Task: find the biaxial strain in the (0001) plane at which the net spin moment per atom of CrFeCN (P3m1) reaches 0.474 μB, within 0.004 μB. We answer this with PBE calculations in VASP. The available settings are -2.4, -1.6, -0.8 and 0 %. No other values can be used.

The first run is at 0 %. It gives 0.591 μB. The first run used the setting at one end of the range, and its value is too high. Only settings on one side are left. The next run uses -0.8 %. It gives 0.534 μB. A straight line through the last two runs reaches the target at about -1.64 %. The nearest available setting is -1.6 %. It gives 0.482 μB. The step helped, but not enough. The next run is further on, at -2.4 %. It gives 0.463 μB. The search ends without a match. The results for -2.4 % and -1.6 % enclose 0.474 μB, but both miss the tolerance. We report -1.6 %, which gives 0.482 μB. A straight line between the two points gives roughly -1.94 %.